For MgSiP2 (I-42d), we look for the strain along [110] under uniaxial stress that gives a volume per atom of 21.109 Å³, accepting a deviation of 0.006 Å³. The runs are done with SIESTA at the AM05 level. No settings other than -2, -1, 0, +1 and +2 % can be used for a run.

Run 1 is made at 0 %. Result: 21.091 Å³. Known from physics: stretching a crystal usually gives it more volume. With the current value too low, the search moves to +1 % and obtains 21.122 Å³. Since 0 % and +1 % are adjacent settings and their results lie on opposite sides of the target of 21.109 Å³, the search cannot go further. Neither is close enough. Of the two, +1 % comes nearer, giving 21.122 Å³. Drawing a straight line between the two results, the target would lie at about +0.6 %.